## Searching crystals that contain copper for a target mean nearest-neighbour distance

Among 11 crystals that contain copper, I look for a mean nearest-neighbour distance of 1.88 Å within 0.02 Å. Each candidate is calculated in turn with HSE06 in the unnamed code. Below, the candidates are listed with their mean atomic mass, which is already known.

```
candidate          mean atomic mass (u)
GaCu5Hg2 (Fmmm)                   98.58
Cu2Si (P-62m)                     51.73
TaAlCu2 (P4/mmm)                  83.76
HfCuN2 (I4_1/amd)                 67.51
ZrCuN2 (P3m1)                     45.70
AlGaCu2Se2S2 (C2)                 55.73
AlInCu2O4 (P2/m)                  41.61
ScCuS2 (I-42d)                    43.16
AlNiCuIr (Pmmm)                   85.36
CaCuAuSn2 (P2/c)                 107.60
Cu5Ag (P4/mmm)                    70.93
```

In earlier results for crystals that contain copper, candidates with a higher mean atomic mass mostly showed a larger mean nearest-neighbour distance. I choose the next candidate accordingly. The first candidate is GaCu5Hg2, for which I obtain 2.60 Å. Too high. A crystal with a lower mean atomic mass comes next, namely AlInCu2O4 at 41.61 u, which gives 1.89 Å. This crystal is the one sought, as its value is close enough to 1.88 Å to meet the tolerance.